Matching a wanted density for Mg2Zn3O5 (I-4m2) by adjusting the pressure

Question: at which pressure does the density of Mg2Zn3O5 (I-4m2) reach 4.733 g/cm³, within 0.020 g/cm³? We answer it with calculations using rigid-ion Morse in LAMMPS. The available settings are 0, 3, 6 and 12 GPa. There are no runs at any other setting.

The first calculation, at 0 GPa, yields 4.556 g/cm³. The value so far is too low. Since pressure raises the density, the next setting to try is 3 GPa, on the side that this points to. It gives 4.650 g/cm³. Draw a straight line through the last two points: it hits the target near 5.6 GPa. We take 6 GPa, the closest setting, and get 4.737 g/cm³. That is within the tolerance, so the search stops here.